Screening crystals of space group R3 that contain oxygen for a chosen density

Among 12 crystals of space group R3 that contain oxygen, one with a density of 4.88 g/cm³, within 0.09 g/cm³, is sought. Candidates are calculated one at a time with rigid-ion Morse in LAMMPS. The mean atomic mass of each candidate is already known:

```
candidate,mean atomic mass (u)
Mg2ZrSiO6,26
ZrTiMn2O6,34
BaFe2SnO6,46
CaMgSn2O6,40
MgZnSn2O6,42
SrCaTi2O6,32
ZrTiCoNiO6,35
MnZnSn2O6,45
MnCoSn2O6,45
MgTi2CoO6,27
ZrMn2SnO6,42
ZrTiZn2O6,37
```

The choice is guided by earlier results for crystals of space group R3 that contain oxygen: where the mean atomic mass is higher, the density is mostly higher as well.

First comes ZrMn2SnO6, which gives 5.71 g/cm³.

This is above the target. A candidate with a lower mean atomic mass should help, and ZrTiCoNiO6 has one, at 35 u. Its result is 5.25 g/cm³.

A linear estimate from the last two results points to a mean atomic mass of about 29 u. The nearest remaining candidate is MgTi2CoO6, at 27 u, which gives 4.31 g/cm³.

Linear estimate from the last two results: a mean atomic mass of about 32 u. Next is SrCaTi2O6, nearest at 32 u, giving 4.08 g/cm³.

The step to SrCaTi2O6 went away from the target despite the rule of thumb. Since the mean atomic mass is not all that counts, the search goes on. Because the result was too low, I looked for a higher mean atomic mass and chose ZrTiMn2O6 at 34 u. I got 4.88 g/cm³.

The search therefore ends here with the crystal sought.